This example searches 11 crystals of space group P4mm for a maximum zone-centre phonon frequency without LO shift of 739.14 cm⁻¹, within 20.00 cm⁻¹. Using the unnamed code with r2SCAN, we calculate the candidates one by one. The mean atomic mass is already known for every candidate and is listed in the table below.

| candidate | mean atomic mass (u) |
|---|---|
| TaAlCoRu | 91.98 |
| SrTi2PbO6 | 48.65 |
| SrHf2PbO6 | 74.78 |
| Ba2ZrTiO6 | 50.97 |
| CoSbO3 | 45.74 |
| HfTiPb2O6 | 73.68 |
| Al3NiPtIr | 87.82 |
| Sr2Li2SeSF2 | 42.27 |
| Ta3Mo3N4 | 88.67 |
| TiTaAlRu | 89.22 |
| Ba2TiSnO6 | 53.72 |

For crystals of space group P4mm, a higher mean atomic mass has mostly gone together with a lower maximum zone-centre phonon frequency without LO shift in earlier results. We use this to decide which candidate to try.

The search starts with TaAlCoRu, which gives 378.38 cm⁻¹. That is too low, so the next candidate should have a lower mean atomic mass: Ba2TiSnO6, at 53.72 u. It gives 733.99 cm⁻¹. This matches the target within the tolerance, so this crystal is the one we were looking for.